At what strain along [001] under uniaxial stress does ScN (rock salt) have a mean nearest-neighbour distance of 2.2534 Å, to within 0.0007 Å? I find out with calculations in GPAW 26.7.0, using PBE. I can only run calculations at the following settings: 0, +1, +2 and +3 %.

I start at +3 % and obtain 2.2397 Å. I began at an extreme setting, and the value came out too low. That leaves the settings on a single side, and of these I take +1 % next. The result is 2.2484 Å. From the last two runs, a straight line points to about -0.1 %. At 0 %, the nearest available setting, the result is 2.2530 Å. This is within the tolerance, so I stop here.

I list all runs described above in the order in which I made them.

| strain (%) | mean nearest-neighbour distance (Å) |
|---|---|
| 3 | 2.2397 |
| 1 | 2.2484 |
| 0 | 2.2530 |